In this section I try to find which of 15 films with (10-10) faces has a surface energy of 4.0 J/m² to within 0.1 J/m², calculating the surface energy of one candidate after another with PBEsol in the unnamed plane-wave code. From earlier calculations, the mean nearest-neighbour distance is available for every candidate, as shown in the following table.

| candidate | crystal structure | film | mean nearest-neighbour distance (Å) |
|---|---|---|---|
| Ti3Al2Mo(10-10) | P-3m1 | 11.6 Å | 2.65 |
| CaGa2(10-10) | P6_3/mmc | 7.7 Å | 2.81 |
| ZrReSi(10-10) | P-62m | 6.0 Å | 2.55 |
| ZrTa2C3(10-10) | P-3m1 | 8.3 Å | 2.08 |
| Fe2Co3Ge(10-10) | P-3m1 | 10.3 Å | 2.36 |
| MnPdGe(10-10) | P-62m | 10.1 Å | 2.54 |
| Cs3K2AgSb2(10-10) | R-3m | 8.9 Å | 3.20 |
| AlAgO2(10-10) | R-3m | 4.2 Å | 1.91 |
| Ti2Ga(10-10) | P6_3/mmc | 3.9 Å | 2.58 |
| InAs(10-10) | wurtzite | 18.7 Å | 2.62 |
| Sn3Te2Se(10-10) | P-3m1 | 3.8 Å | 2.86 |
| LiC6(10-10) | P6/mmm | 7.5 Å | 1.49 |
| PbSnS2(10-10) | R-3m | 7.1 Å | 2.66 |
| Bi2Se(10-10) | P-3m1 | 7.2 Å | 2.85 |
| Co2PdSi6(10-10) | P-3m1 | 6.5 Å | 2.28 |

The choice of candidates was guided by earlier results for films with (10-10) faces, which show that those with a larger mean nearest-neighbour distance mostly have a lower surface energy. The first calculation was done for MnPdGe(10-10), and the result is 1.6 J/m². The value is below the target, so the search moves to a candidate with a smaller mean nearest-neighbour distance. This is AlAgO2(10-10), whose mean nearest-neighbour distance is 1.91 Å, and it gives 2.3 J/m². The result is too low, which points to a smaller mean nearest-neighbour distance. The next candidate is therefore LiC6(10-10), with a mean nearest-neighbour distance of 1.49 Å, and it gives 4.1 J/m². Since this result lies within the tolerance, this crystal is the one being looked for, and the search was complete after three runs.